At which biaxial strain in its plane does the band gap of ScSbTeSe2 (single layer) reach 1.48 eV, to within 0.01 eV? Calculations with HSEsol in VASP can answer that. These values rest on structures that had already been relaxed with a different method, PBE. Here the choice is restricted: a run can be set up at 0, +0.5, +1 and +2 %, but nowhere else.

The first run, at +0.5 %, gives 1.52 eV. With the value too high and no direction yet known, the next calculation goes to +1 %. It returns 1.49 eV. Close enough: the search is complete.